## MoP (WC type): determination of the pressure that yields a specified Fermi velocity

At which pressure does MoP (WC type) attain a Fermi velocity of 6.70 ×10⁵ m/s, within 0.02 ×10⁵ m/s? The question was addressed by a series of PBEsol calculations in VASP. No settings other than 0, 2.5, 5 and 10 GPa are accessible in the calculations.

The first setting tested was 0 GPa, giving 6.29 ×10⁵ m/s.

The first run was made at the extreme end of the available settings, and its result was too low. Only settings on one side therefore remain, and 2.5 GPa was taken next. It gave 6.40 ×10⁵ m/s.

Joining the last two results by a straight line puts the target at roughly 9.3 GPa. At 10 GPa, the nearest available setting, the result was 6.71 ×10⁵ m/s.

This is within the tolerance of the target, and the search was ended after three runs.